Which thickness of a film with (11-20) faces gives MgSnN2 (P3m1) the wanted mean nearest-neighbour distance

This search looks for the thickness of a film with (11-20) faces that gives MgSnN2 (P3m1) a mean nearest-neighbour distance of 1.9738 Å, within 0.0030 Å. Each run is a calculation with SevenNet-0+D3(BJ) in SevenNet 0.13.0. Runs were possible at a fixed set of values, namely 3.5, 5.2, 6.9 and 8.6 Å.

A first run at 5.2 Å returns 2.0158 Å. That is too high. A single run does not show which way to go, so a second run follows at 8.6 Å. It gives 2.0269 Å. That step moved away from the target. The next run goes to the other side, at 3.5 Å. The result is 1.9730 Å. This meets the target closely enough, and the search ends.